## Search among crystals of space group Imm2 for a target band gap

Target: a band gap of 1.313 eV (within 0.090 eV) among 15 crystals of space group Imm2. Candidates are calculated one at a time with PBEsol using GPAW 26.7.0. The geometries were relaxed with PBE prior to these calculations.

The mean atomic mass is already known for each candidate:

| candidate | mean atomic mass (u) |
|---|---|
| Al5SbP4 | 38 |
| NaLiC2 | 13 |
| HgPb2Te3 | 166 |
| AlGaInAs3 | 73 |
| YZrFe2Co2 | 68 |
| Ta2AsP | 117 |
| Al2InAs2P | 58 |
| Ga5Sb2As3 | 82 |
| Al2Ga3Sb5 | 87 |
| Si5Ge | 36 |
| AlGa2N3 | 35 |
| AlGa4P5 | 46 |
| ZnCd2TeS2 | 80 |
| AlGaInP3 | 51 |
| Ga3As2P | 65 |

In earlier results for crystals of space group Imm2, those whose mean atomic mass is higher mostly have a smaller band gap. The selection follows this rule, restricted to crystals of space group Imm2.

AlGa4P5 comes first and gives 1.526 eV.

The result exceeds the target. Next is AlGaInP3, whose mean atomic mass is higher at 51 u, and it gives 1.298 eV.

The search stops here, since this crystal meets the target. Total: two runs.